Sought is the biaxial strain in the (001) plane that brings the volume per atom of In4TeSe2S (Fmm2) to 29.53 Å³, to within 0.07 Å³, as calculated with PBE in CP2K. Runs can be done only at -3, -2, -1 and 0 %.

To begin, 0 % is tried, giving 30.07 Å³. So far the result is too high, and stretching a crystal usually gives it more volume. This points to -1 % as the next setting. It gives 29.70 Å³. The last step went the right way but not far enough, so the next run is at -2 %, further on. It gives 29.35 Å³. Neither -2 % nor -1 % gives a result within the tolerance, although the target of 29.53 Å³ lies between them and no setting exists in between. The nearer one is -1 %, which gives 29.70 Å³. Interpolating linearly, the target would be reached at about -1.5 %.